Finding the strain along [100] under uniaxial stress that gives LiGaO2 (P4/mmm) a chosen volume per atom

Here the volume per atom of LiGaO2 (P4/mmm) should come out at 8.473 Å³, within 0.010 Å³. The unknown is the strain along [100] under uniaxial stress. We search for it with PET-OMat-S runs in UPET. Only a fixed set of settings is allowed: -3.6, -2.4, -1.2 and 0 %.

To begin, we take -1.2 %. This yields 8.618 Å³. The current value is too high. It is known that stretching a crystal usually gives it more volume. This points towards -2.4 %, which gives 8.549 Å³. A straight line through the last two runs reaches the target at about -3.7 %. The nearest setting available is -3.6 %. It gives 8.474 Å³. This is within the tolerance, so the search ends.